### Solution: the biaxial strain in the (010) plane needed for a given minimum direct gap of PbSO3 (P2_1/m)

The task is to find the biaxial strain in the (010) plane at which PbSO3 (P2_1/m) has a minimum direct gap of 3.91 eV, to within 0.01 eV. The minimum direct gap is calculated with LAK in VASP. All crystal structures had first been relaxed with PBEsol, and the calculations start from these. Runs are possible at 0, +0.75, +1.5 and +2.25 % and at no other setting.

At 0 %, the first calculation gives 4.01 eV.

Next comes +1.5 %, which gives 3.94 eV. It is chosen because the first run, made at the extreme setting, gave a value that was too high, so only settings on the opposite side are left to try.

A straight line through the last two runs reaches the target at about +2.14 %. The nearest available setting is +2.25 %, which gives 3.91 eV.

This meets the target of 3.91 eV within the tolerance, and the search ends.